**Matching a required electron affinity within films that contain indium**

Candidates are taken from 12 films that contain indium and calculated one by one with VASP 6.6.1 at the HSE06 level, until one has an electron affinity within 0.04 eV of 1.99 eV. All structures had been relaxed beforehand using r2SCAN.

Earlier calculations give the following band gap for each candidate.

| candidate | crystal structure | film | band gap (eV) |
|---|---|---|---|
| InAgSe2(110) | I-42d | 8.6 Å | 2.0 |
| In3As2P(100) | I-4m2 | 8.5 Å | 1.6 |
| GaInSb2(100) | Pmn2_1 | 8.9 Å | 1.3 |
| In4CdP4Se(11-20) | R3m | 8.4 Å | 1.9 |
| Ga3In2As5(010) | Cm | 4.1 Å | 2.3 |
| InN(110) | zinc blende | 14.1 Å | 0.9 |
| InSb(11-20) | wurtzite | 9.2 Å | 1.6 |
| In3SbAsP(010) | Cm | 4.4 Å | 2.2 |
| AlIn2P2N(11-20) | P3m1 | 5.8 Å | 1.5 |
| YScInN3(010) | Imm2 | 4.7 Å | 2.4 |
| Ga3In2Sb5(100) | Imm2 | 8.9 Å | 1.2 |
| Ga2InSbAs2(100) | Imm2 | 8.4 Å | 1.5 |

Earlier results for films that contain indium show that those with a larger band gap mostly have a smaller electron affinity. This guides the choice of candidates.

Ga3In2Sb5(100) is calculated first. Result: 3.73 eV. Since the value is above the target, YScInN3(010) is chosen for its larger band gap (2.4 eV). Result: 1.99 eV. Search complete: this crystal meets 1.99 eV.